Among 14 crystals of four elements, one with a mean nearest-neighbour distance of 1.9859 Å, within 0.0400 Å, is sought. Each candidate gets a separate SevenNet-0 calculation in SevenNet. Each candidate's mean atomic mass is known in advance and listed below.

| candidate | structure | mean atomic mass (u) |
|---|---|---|
| Zr4Hf2CO5 | P3m1 | 68 |
| Zr2HfSiO8 | Cm | 43 |
| Zr2HfGeO8 | P-42m | 47 |
| Zn6Hg2SeS7 | P3m1 | 69 |
| NaLiP2F12 | R-3m | 20 |
| AlInCu2O4 | P2/m | 42 |
| KYCu2O4 | Amm2 | 40 |
| YSc6InN8 | C2/m | 37 |
| Ba2HgPdO4 | P4/mmm | 81 |
| YScGa2N4 | Cm | 41 |
| Ti2Al5Cu2Rh5 | P4mm | 62 |
| Rb2YAuCl6 | Fm-3m | 67 |
| LiGeBO4 | I-4 | 22 |
| TaSbO4F2 | I-42m | 51 |

For crystals of four elements, earlier results show mean atomic mass and mean nearest-neighbour distance mostly rising together. A higher mean atomic mass therefore points to a larger mean nearest-neighbour distance.

First calculated is Zr2HfSiO8: 1.9362 Å. A higher mean atomic mass should raise the result, so Zr2HfGeO8 (47 u) follows and gives 1.9692 Å. This crystal fits the target, and no further candidates are needed.